The task is to pick out, from 8 films that contain lead, one that has a minimum direct gap of 1.510 eV within 0.090 eV. We calculate the minimum direct gap for a single candidate at a time with PBE, run in Quantum ESPRESSO 7.5. For each candidate we also know the mean nearest-neighbour distance from previous calculations. These values are collected in the following table.

```json
[
  {"candidate": "PbTe(001)", "crystal structure": "rock salt", "film": "13.1 Å", "mean nearest-neighbour distance (Å)": 3.0862},
  {"candidate": "PbSO3(010)", "crystal structure": "P2_1/m", "film": "5.4 Å", "mean nearest-neighbour distance (Å)": 1.7207},
  {"candidate": "SrPbF4(11-20)", "crystal structure": "R-3m", "film": "6.3 Å", "mean nearest-neighbour distance (Å)": 2.4709},
  {"candidate": "SnPbO2(110)", "crystal structure": "Imma", "film": "7.9 Å", "mean nearest-neighbour distance (Å)": 2.1899},
  {"candidate": "Pb3SeS2(100)", "crystal structure": "C2/m", "film": "12.9 Å", "mean nearest-neighbour distance (Å)": 2.8229},
  {"candidate": "CdPbSeS(11-20)", "crystal structure": "P3m1", "film": "4.1 Å", "mean nearest-neighbour distance (Å)": 2.7216},
  {"candidate": "Pb3Te2S(10-10)", "crystal structure": "P-3m1", "film": "11.7 Å", "mean nearest-neighbour distance (Å)": 2.9999},
  {"candidate": "SrPbS2(001)", "crystal structure": "–", "film": "12 Å, Pb at the surface", "mean nearest-neighbour distance (Å)": 2.8623}
]
```

For films that contain lead, earlier results suggest that a larger mean nearest-neighbour distance usually goes together with a smaller minimum direct gap. This gives us a useful hint about which candidate to try next.

1. The first candidate is SrPbF4(11-20), and the calculation gives a minimum direct gap of 4.566 eV.
2. This is too high, so we next try a crystal with a larger mean nearest-neighbour distance: PbTe(001), whose mean nearest-neighbour distance is 3.0862 Å. It gives 1.134 eV.
3. From a linear estimate based on the last two results, the target lies at a mean nearest-neighbour distance of about 3.0188 Å. Among those left, Pb3Te2S(10-10) is nearest (2.9999 Å) and gives 0.495 eV.
4. Contrary to the rule, Pb3Te2S(10-10) takes us further from the target. Clearly the mean nearest-neighbour distance alone does not decide the outcome, so we carry on. To bring the value up toward the target, we pick a crystal with a smaller mean nearest-neighbour distance, namely CdPbSeS(11-20) with 2.7216 Å. It yields 1.526 eV.

This crystal therefore meets the target of 1.510 eV within the tolerance, and the search stops after four runs.